The aim is to find, among 13 crystals of the Cu3Au type that contain silver, one with an elastic constant C44 of 68.45 GPa, within 2.00 GPa. Candidates are calculated one after another with EAM in LAMMPS.

For each candidate, the mean nearest-neighbour distance is already known from previous calculations. The table lists these values.

| candidate | mean nearest-neighbour distance (Å) |
|---|---|
| Ti3Ag | 2.941 |
| Al3Ag | 2.869 |
| AgPt3 | 2.772 |
| MgAg3 | 2.951 |
| CoAg3 | 2.806 |
| Ag3Pt | 2.824 |
| AgAu3 | 2.875 |
| CuAg3 | 2.817 |
| TiAg3 | 2.903 |
| Ag3Au | 2.876 |
| FeAg3 | 2.828 |
| NiAg3 | 2.820 |
| Cu3Ag | 2.657 |

Previous results for crystals of the Cu3Au type that contain silver suggest a link: a larger mean nearest-neighbour distance mostly comes with a lower elastic constant C44. The choice of candidates follows this.

1. Al3Ag is calculated first. The result is 33.16 GPa.
2. The value lies below the target, so the next candidate needs a smaller mean nearest-neighbour distance. Cu3Ag, with 2.657 Å, gives 75.16 GPa.
3. Since the value is too high, AgPt3 is chosen next for its larger mean nearest-neighbour distance, 2.772 Å. It gives 83.93 GPa.
4. Contrary to the rule of thumb, AgPt3 takes the value away from the target. So the mean nearest-neighbour distance does not settle everything. The search proceeds. Since the value is too high, FeAg3 is chosen next for its larger mean nearest-neighbour distance, 2.828 Å. It gives 65.69 GPa.
5. A straight line through the last two results puts the target at a mean nearest-neighbour distance of about 2.820 Å. Of the remaining candidates, NiAg3 comes nearest, with 2.820 Å, and gives 60.10 GPa.
6. The result for NiAg3 moved away from the target, against the rule of thumb. So the mean nearest-neighbour distance is not all that counts. The search goes on. Since the value is too low, CoAg3 is chosen next for its smaller mean nearest-neighbour distance, 2.806 Å. It gives 67.58 GPa.

That matches the target of 68.45 GPa, so this is the crystal sought. The search stops here.